I am searching for the biaxial strain in the (111) plane that brings the density of Zn3BeTe4 (P-43m) to 5.58 g/cm³, within 0.01 g/cm³. Each run is a PBEsol calculation in the unnamed code. For this, I am restricted to runs at -0.75, 0, +0.75 and +1.5 %.

Run 1 at 0 %: 5.64 g/cm³. The current value is too high, and stretching a crystal usually lowers its density. That points me to +0.75 %, which came out at 5.58 g/cm³. Close enough to 5.58 g/cm³. Search done.